Our target is a distance to the site's neighbours of 2.826 Å for MoSi (P2_13), within 0.001 Å. We vary the share of Si replaced by Ga and calculate each setting with PBE in VASP. The answer has to come from a fixed set of settings, because runs are possible only at 0, 6.25, 12.5 and 25 %.

At 25 %, our first run yields 2.834 Å.

Our first choice is the setting at one end of the range, and the result is too high. Only one side is left to search. We continue with 12.5 %, which gives 2.826 Å.

We are now within the tolerance, so no further run is needed. The search takes two runs in total.